At what uniaxial strain along z does Ru (hcp) reach a shortest interatomic distance of 2.589 Å, within 0.003 Å? I worked it out with PBEsol calculations in the unnamed plane-wave code. Keep in mind that I can only compute at -2.5, -2, -0.5, 0 and +0.5 %.

First I tried 0 %. That gives 2.632 Å.
At this point the value is too high. Since stretching a crystal usually moves its atoms apart, I moved to -0.5 %, which gave 2.624 Å.
The straight line through the last two results hits the target around -2.69 %. The closest setting is -2.5 %, and that gives 2.589 Å.
Since this is within the tolerance, I ended the search here.

If it helps, all the runs mentioned above are collected below, oldest first.

\begin{tabular}{lr}
\hline
strain (\%) & shortest distance (Å) \\
\hline
0 & 2.632 \\
-0.5 & 2.624 \\
-2.5 & 2.589 \\
\hline
\end{tabular}